The question is which of 9 lead-doped crystals has a substitution energy of 1.9 eV, within 0.3 eV. I calculated the substitution energy for one candidate at a time, with r2SCAN in the unnamed plane-wave code.

Each candidate's distance to the site's neighbours is known from earlier calculations, as follows:

| candidate | crystal structure | defect | mean distance to neighbours (Å) |
|---|---|---|---|
| MnBi2Se4 | C2/m | Pb-doped, cell of 28 atoms | 3.1744 |
| Zr7HfN8 | C2/m | Pb-doped, cell of 32 atoms | 2.4810 |
| AlAgO2 | Pna2_1 | Pb-doped, cell of 32 atoms | 2.1490 |
| AlGaB4N6 | Cm | Pb-doped, cell of 72 atoms | 2.0953 |
| NaSrIn3P4 | P-43m | Pb-doped, cell of 36 atoms | 2.6546 |
| SnSe | rock salt | Pb-doped, cell of 32 atoms | 3.0456 |
| TiNb3N4 | Imm2 | Pb-doped, cell of 32 atoms | 2.4252 |
| ZrTi4N5 | C2/m | Pb-doped, cell of 30 atoms | 2.3731 |
| Li5Al4 | C2/m | Pb-doped, cell of 72 atoms | 3.0103 |

Among lead-doped crystals, a larger distance to the site's neighbours mostly goes with a lower substitution energy. That is what earlier results show. It guided my choice here. The first candidate is Pb-doped Zr7HfN8. Its substitution energy comes out as 6.9 eV. The result is above the target. I moved to a crystal with a larger distance to the site's neighbours, Pb-doped SnSe with 3.0456 Å. It comes out at -0.5 eV. The result is below the target. I moved to a crystal with a smaller distance to the site's neighbours, Pb-doped NaSrIn3P4 with 2.6546 Å. It comes out at 2.8 eV. Too high, so I picked Pb-doped Li5Al4, whose distance to the site's neighbours is larger at 3.0103 Å. Its result is -0.1 eV. I stopped the search after four runs without a match. We were aiming for 1.9 eV. The results and the search rule put the wanted distance to the site's neighbours between 2.6546 Å and 3.0103 Å. No candidate left untried has a distance to the site's neighbours in that window. The closest was Pb-doped NaSrIn3P4, with 2.8 eV.